Selection from crystals of space group P4/nmm by net spin moment per atom

This search targets a net spin moment per atom of 0.547 μB, within 0.070 μB, among 14 crystals of space group P4/nmm. Each candidate is calculated separately with PBEsol in VASP. Earlier calculations give the density of states near the Fermi level of each candidate:

| candidate | DOS within 0.2 eV of the Fermi level (states/eV per atom) |
|---|---|
| LuCrAsS | 0.272 |
| CsMnP | 0.877 |
| MnZnGe | 0.576 |
| YCrAsS | 0.258 |
| CoNi | 1.268 |
| SmClO | 2.378 |
| LaMnPS | 0.525 |
| YMnGa | 0.915 |
| LiMnBi2 | 0.704 |
| NdClO | 1.895 |
| NaMnP | 0.528 |
| SmBiTe | 3.280 |
| SmRuSi | 3.719 |
| SmPTe | 3.472 |

Earlier results for crystals of space group P4/nmm show that a higher density of states near the Fermi level mostly goes with a larger net spin moment per atom, which guides the choice of candidates.

1. We start with NaMnP, which gives 0.422 μB.
2. This is too low, so a crystal with a higher density of states near the Fermi level follows: CsMnP, with 0.877 states/eV per atom. It gives 0.556 μB.

This is the crystal sought, and the search ends after two runs.